### Which of the crystals of space group Pm that contain carbon has the wanted mean nearest-neighbour distance?

This example searches 11 crystals of space group Pm that contain carbon for a mean nearest-neighbour distance of 1.9935 Å, within 0.0200 Å. Using VASP 6.6.1 with PBE, we calculate the candidates one by one. Each candidate's mean atomic mass is known in advance. The values are as follows.

\begin{tabular}{lr}
\hline
candidate & mean atomic mass (u) \\
\hline
Si3Ge2PbC2 & 57.6 \\
Si3GeSnC3 & 39.0 \\
Si5Ge2SnC4 & 37.7 \\
Si10GeSn4C & 52.5 \\
SiGeSn2C2N8 & 33.9 \\
VSiC2 & 25.8 \\
Ta4Ge3C & 119.2 \\
TaSiC2 & 58.3 \\
Si3Ge2SnC2 & 46.5 \\
NbSiC2 & 36.3 \\
NbV2CN2 & 39.1 \\
\hline
\end{tabular}

In earlier results for crystals of space group Pm that contain carbon, the mean atomic mass and the mean nearest-neighbour distance have mostly risen together, so that a higher mean atomic mass usually means a larger mean nearest-neighbour distance. We follow this pattern when choosing the next candidate.

The first candidate is Si3Ge2SnC2, with a mean nearest-neighbour distance of 2.0841 Å. This is too high, so a crystal with a lower mean atomic mass comes next: SiGeSn2C2N8, with 33.9 u. It gives 1.6470 Å. Joining the last two results with a straight line points to a mean atomic mass near 43.9 u. The closest remaining candidate is NbV2CN2, at 39.1 u, which yields 1.9741 Å. With this result the search ends: this crystal is the one that was looked for.